Screening crystals that contain zinc for a chosen maximum zone-centre phonon frequency without LO shift

Which of 14 crystals that contain zinc has a maximum zone-centre phonon frequency without LO shift of 306.9 cm⁻¹, within 6.0 cm⁻¹? The search answers this by calculating one candidate at a time with PET-MAD-S 1.6 in UPET 0.3.1.

The following table gives the volume per atom of each candidate. The values come from earlier calculations.

| candidate | structure | volume per atom (Å³) |
|---|---|---|
| Zn2Si | cubic Laves | 15.2 |
| ZnAu2 | cubic Laves | 18.7 |
| Cs4ZnCl6 | Im-3m | 41.9 |
| ZnPbTe2 | I4/mcm | 28.8 |
| BaZnGeSb2 | P-6m2 | 33.0 |
| LuZnAgP2 | P3m1 | 18.6 |
| CaZn2AsP | P2/m | 21.6 |
| ZnHg3S4 | Amm2 | 24.3 |
| Zn4SeO7 | F-43m | 12.3 |
| ZnHgTeS | R3m | 27.2 |
| ScZn4 | I4/mmm | 15.9 |
| ZnHgSe2 | R-3m | 21.2 |
| CaZnCdSb2 | P3m1 | 27.3 |
| Zn5Te4Se | R3m | 27.3 |

Among crystals that contain zinc, a larger volume per atom mostly goes with a lower maximum zone-centre phonon frequency without LO shift. The search uses this to pick candidates.

The search starts with ZnHg3S4. The result is 300.3 cm⁻¹.

The target is higher than this. A smaller volume per atom is needed. CaZn2AsP, with 21.6 Å³, yields 286.7 cm⁻¹.

The value for CaZn2AsP moved away from the target. This shows that the volume per atom is only part of the picture. The search proceeds. Since the value lies below the target, I choose a crystal with a smaller volume per atom. This is ZnHgSe2 (21.2 Å³), which gives 162.5 cm⁻¹.

For ZnHgSe2, the value went the wrong way. The volume per atom alone does not decide the outcome. The search continues. With the result too low, we chose Zn2Si, whose volume per atom of 15.2 Å³ was smaller. Its calculation gave 311.3 cm⁻¹.

This is within the tolerance. This crystal is the one sought.